Problem: find the biaxial strain in the (001) plane for which the minimum direct gap of AlInCu2O4 (C2/m) is 1.241 eV, within 0.007 eV. Method: calculations with AM05, carried out in VASP 6.6.1. The geometry of each crystal was taken from a previous relaxation with PBEsol. We are restricted to runs at -1, -0.5, 0, +0.5 and +1 %.

We start at +1 %. The result is 1.132 eV. Next comes 0 %, which gives 1.206 eV. It is chosen because the first run, made at the extreme setting, gave a value that was too low, so only settings on the opposite side are left to try. A straight line through the last two runs reaches the target at about −0.47 %. The nearest available setting is −0.5 %, which gives 1.242 eV. This meets the target of 1.241 eV within the tolerance, and the search ends.

For reference, all runs from this solution are collected here in the order they were carried out.

```
strain (%)  minimum direct gap (eV)
1                             1.132
0                             1.206
−0.5                          1.242
```